## Identifying a crystal with a specified ionisation energy among films that contain silicon

A search was undertaken among 13 films that contain silicon for an ionisation energy of 4.253 eV, within 0.070 eV. Candidates are treated individually, with PBEsol in GPAW.

The band gap of each candidate is known from earlier calculations and is listed below.

| candidate | crystal structure | film | band gap (eV) |
|---|---|---|---|
| SiGe(11-20) | R-3m | 5.9 Å, H-capped | 1.40 |
| ZnSiP2(11-20) | R3m | 7.5 Å | 0.51 |
| Si4GeSn(010) | Cm | 8.0 Å, H-capped | 1.12 |
| SiGeSn(010) | Cm | 6.2 Å, H-capped | 1.40 |
| Mg2SiO4(010) | Pbam | 8.8 Å | 3.65 |
| SiGe2Sn(10-10) | P6_3mc | 14.3 Å, H-capped | 0.29 |
| Si2Ge(11-20) | P3m1 | 5.8 Å, H-capped | 1.41 |
| Si3Br(0001) | – | 10 Å, H-capped, Br at the surface | 0.56 |
| SiPbC2(11-20) | P3m1 | 5.1 Å | 0.15 |
| LaTaSi2O8(100) | I-4m2 | 3.4 Å | 1.79 |
| Sc2TiSiO7(010) | Cm | 13.0 Å | 3.81 |
| Si2CSO(010) | Cc | 9.3 Å | 2.00 |
| SiGe4Sn(010) | Imm2 | 6.2 Å, H-capped | 0.95 |

Within films that contain silicon, earlier results suggest that the ionisation energy is mostly higher where the band gap is larger. The candidates are chosen with this in mind.

1. The search started from Mg2SiO4(010), for which the calculated ionisation energy is 5.928 eV.
2. The last result is too high, so a crystal with a smaller band gap was taken next: SiGe(11-20), with a band gap of 1.40 eV. It gave 4.691 eV.
3. Joining the last two results by a straight line gives a band gap of about 0.60 eV for the target. Among those left, Si3Br(0001) (0.56 eV) is nearest, and its result was 5.091 eV.
4. For Si3Br(0001), the rule of thumb did not hold: the result moved away from the target. Evidently more than the band gap is involved, and the search proceeds. Because the result is too high, a candidate with a smaller band gap followed, namely SiGe2Sn(10-10) with 0.29 eV. The calculated value is 4.279 eV.

This crystal meets the requirement, and the search is accordingly closed.